I search 9 crystals that contain phosphorus for a minimum direct gap of 1.294 eV, within 0.050 eV, calculating each candidate in turn with PBE in GPAW 26.7.0. Before these calculations, I relaxed the crystal structures with PBEsol.

I start from the known mean atomic mass of the candidates, listed here.

```
candidate         mean atomic mass (u)
Al8Sb4AsP3 (R3m)                  54.4
VPO5 (P4/nmm)                     23.1
AlInAsP (Pmn2_1)                  61.9
GaIn4P5 (Imm2)                    68.4
Al3Ga2As3P2 (Cm)                  50.7
AlGa3P4 (Pmm2)                    45.0
Al5As4P (Cm)                      46.6
SrZn2P2 (P-3m1)                   56.1
AlInSbP (R3m)                     73.6
```

For crystals that contain phosphorus, earlier results link a higher mean atomic mass to a lower value of minimum direct gap in most cases. I pick candidates with this in mind.

First I calculate AlGa3P4 and get 1.635 eV.

The result is above the target. Next is Al3Ga2As3P2, with a higher mean atomic mass of 50.7 u, which gives 1.769 eV.

The rule of thumb fails for Al3Ga2As3P2: its result is further from the target. So the mean atomic mass does not settle it, and I keep searching. To bring the result down, the next candidate is AlInAsP, whose mean atomic mass of 61.9 u is higher. It gives 1.311 eV.

That matches the target of 1.294 eV within the tolerance, and I stop after three runs.